**Biaxial strain in the (10-10) plane as a control on the minimum direct gap of HfSiGe4N8 (R3m)**

The target is a minimum direct gap of 1.98 eV for HfSiGe4N8 (R3m), within 0.02 eV. We calculate with SCAN in VASP to locate the biaxial strain in the (10-10) plane that gives it. The crystal structures stem from an earlier r2SCAN relaxation. Runs are available at -1.6, -0.8, 0, +0.8 and +1.6 % and at no other setting.

The search begins at 0 %, which gives 2.27 eV. Too high so far. Lacking a direction from a single run, we calculate at +0.8 % and obtain 2.14 eV. A straight line through the last two runs reaches the target at about +1.78 %. The nearest available setting, +1.6 %, gives 1.98 eV. The value is close enough to the target, so the search concludes after three runs.